Task: tune the shear strain ε_xy until CaS (rock salt) has an energy above the undeformed crystal of 1.1 meV/atom, within 0.2 meV/atom. All runs are PBEsol in the unnamed code. The available settings are limited to +0.29, +0.57, +0.86, +1.14, +1.43, +1.71 and +2 %, and the answer must be sought among these.

Run 1 at +0.29 % gives 0.1 meV/atom.

+0.86 % is the next setting to try, since the current value is too low and the energy rises as the crystal is deformed further. It comes out at 0.7 meV/atom.

The last step helped but didn't reach the target. Next, +1.14 %, with 1.2 meV/atom.

Close enough to 1.1 meV/atom, so we're done.